Finding the biaxial strain in the (0001) plane at which FeCuSe2 (P3m1) reaches a target Fermi velocity

At what biaxial strain in the (0001) plane does FeCuSe2 (P3m1) reach a Fermi velocity of 1.81 ×10⁵ m/s, within 0.01 ×10⁵ m/s? Calculations with PBE in VASP can answer that, as follows. The set of settings is fixed at -1.5, -0.75, 0, +0.75 and +1.5 %, and runs outside that set are not possible.

Starting at 0 %, the calculation gives 1.93 ×10⁵ m/s. Too high so far. To see which way the value moves, a second run at +1.5 % is needed, and it gives 1.81 ×10⁵ m/s. This result is close enough to 1.81 ×10⁵ m/s, and the search ends after two runs.